**Matching of a target effective electron mass within a set of sheets that contain zirconium**

Calculations with PBE+D3(BJ) in VASP are used to find, among 15 sheets that contain zirconium, a crystal whose effective electron mass equals 0.49 mₑ to within 0.01 mₑ. Only one candidate is calculated at a time.

The candidates are listed below together with their band gap, taken from earlier calculations.

```
candidate            form  band gap (eV)
ZrS2             3 layers           0.96
ZrHfN2Cl2    single layer           2.10
ZrNCl        single layer           1.92
Zr2HfSnS8    single layer           0.90
Zr2Hf2Se3S5  single layer           0.62
ZrHf3Se8         2 layers           0.35
ZrHf3S8          2 layers           1.06
ZrSn2S6      single layer           0.97
ZrHf2TiS8    single layer           0.63
ZrAsBr       single layer           1.66
ZrPI             2 layers           0.55
ZrSeS            5 layers           0.43
Zr2Se3S          2 layers           0.34
ZrMo2O8      single layer           3.24
ZrHf3Se7S        2 layers           0.40
```

Candidates were chosen with reference to earlier results for sheets that contain zirconium, which show that a larger band gap mostly goes with a larger effective electron mass.

1. For ZrSn2S6, the first candidate, the effective electron mass is calculated to be 0.65 mₑ.
2. As the value exceeds the target, a candidate with a smaller band gap is chosen, namely Zr2Hf2Se3S5 (0.62 eV), which yields 0.37 mₑ.
3. Assuming a linear relation between the last two points, the target corresponds to a band gap of roughly 0.77 eV. Among the candidates left, Zr2HfSnS8 is closest at 0.90 eV, and it yields 0.36 mₑ.
4. Contrary to the expected trend, the value for Zr2HfSnS8 lies further from the target. This shows that the band gap is not the only relevant factor, and further candidates are calculated. As the value falls short of the target, a candidate with a larger band gap is chosen, namely ZrS2 (0.96 eV), which yields 0.49 mₑ.

As this value lies within the tolerance of the target, the search among the crystals was concluded with this candidate.